Using FLEUR MaX-R8.1 with PW91, the effective electron mass is calculated for candidates from 12 crystals that contain magnesium, one at a time, until one reaches 0.520 mₑ within 0.008 mₑ. The crystal structures were relaxed beforehand with PBEsol, a different method from the one used for the values here.

Earlier calculations give the following values of band gap for the candidates.

| candidate | structure | band gap (eV) |
|---|---|---|
| KMgF3 | cubic perovskite | 7.361 |
| MgZn2CdO4 | P3m1 | 0.505 |
| NaMgHBr2 | Pmmm | 3.704 |
| Mg2Zn3O5 | Imm2 | 1.487 |
| Mg2TaAlO6 | Fm-3m | 1.745 |
| MgAl2C2 | P-3m1 | 1.761 |
| Mg2ZnCdO4 | P4mm | 0.721 |
| MgZnSe2 | R3m | 1.653 |
| Mg3ZnSeS3 | Pmm2 | 2.646 |
| MgZnCd2S4 | P3m1 | 1.631 |
| MgZnPbS3 | P3m1 | 0.713 |
| MgZnCdS3 | P3m1 | 0.796 |

In earlier work on crystals that contain magnesium, those with a larger band gap were mostly found to have a larger effective electron mass. Candidates are picked with this in mind.

1. MgZnSe2 is taken first, and its effective electron mass is 0.132 mₑ.
2. With the value below the target, a candidate with a larger band gap is needed, and KMgF3 (7.361 eV) gives 0.519 mₑ.

That matches the target of 0.520 mₑ to within tolerance, so this crystal is the one sought, found after two runs.